Our question is simple to state: what biaxial strain in the (001) plane brings the volume per atom of In4SbAs3 (P-43m) to 29.94 Å³, to within 0.01 Å³? Calculations with GFN1-xTB in tblite 0.8.0 will tell us. Runs are available at 0, +1, +2 and +3 % and at no other settings.

A first calculation at 0 % yields 29.73 Å³. It helps to recall that stretching a crystal usually gives it more volume. With the value too low, this points us toward +1 %, which gives 29.85 Å³. Drawing a straight line through the last two results, we expect the target near +1.7 %. We run at +2 %, the closest setting we can use, and get 29.94 Å³. We are now close enough to the target of 29.94 Å³, and the search is complete after three runs.